To find a crystal with a minimum direct gap of 3.07 eV, within 0.10 eV, among 10 films that contain zirconium, we calculate the minimum direct gap of the candidates one by one, with r2SCAN in VASP 6.6.1. For each candidate the mean nearest-neighbour distance is known from earlier calculations, and the values are as follows.

```
candidate          crystal structure    film  mean nearest-neighbour distance (Å)
ZrHfSe4(010)                  P2_1/m   5.9 Å                               2.5942
ZrHfTi2O8(010)                  Imm2  10.1 Å                               1.9178
SrZrO3(100)                     Pnma   8.7 Å                               2.1207
ZrSe2(100)                    Pca2_1   6.7 Å                               2.5522
Zr2HfTiO8(010)                  Cmmm   6.8 Å                               1.9514
CaZrNi2Sb2(11-20)                R3m   8.7 Å                               2.5583
ZrSiO4(110)                 I4_1/amd   9.4 Å                               1.7154
ZrSeS(110)                      Imma   8.0 Å                               2.5308
ZrSeO(100)                    P4/nmm   7.3 Å                               2.3380
Cs2ZrI6(111)                   Fm-3m   6.7 Å                               3.1190
```

Earlier results for films that contain zirconium show that those with a larger mean nearest-neighbour distance mostly have a smaller minimum direct gap, and this guides the choice.

We start with ZrSiO4(110), which gives 4.85 eV.

We are above the target, so we move to a larger mean nearest-neighbour distance and take SrZrO3(100) (2.1207 Å). The result is 4.05 eV.

The straight line through the two most recent results meets the target at a mean nearest-neighbour distance near 2.6172 Å. So ZrHfSe4(010) is next, at 2.5942 Å, and it gives 0.85 eV.

Treating the last two results as lying on a straight line, we expect the target near a mean nearest-neighbour distance of 2.2657 Å. We take ZrSeO(100), whose mean nearest-neighbour distance of 2.3380 Å is closest, and get 1.49 eV.

Let us take stock. The results so far, read together with the guiding rule, place the wanted mean nearest-neighbour distance between 2.1207 Å and 2.3380 Å, with 3.07 eV as the aim. No candidate we have not yet tried falls inside that window, so the search stops here. The nearest we came was 4.05 eV, for SrZrO3(100).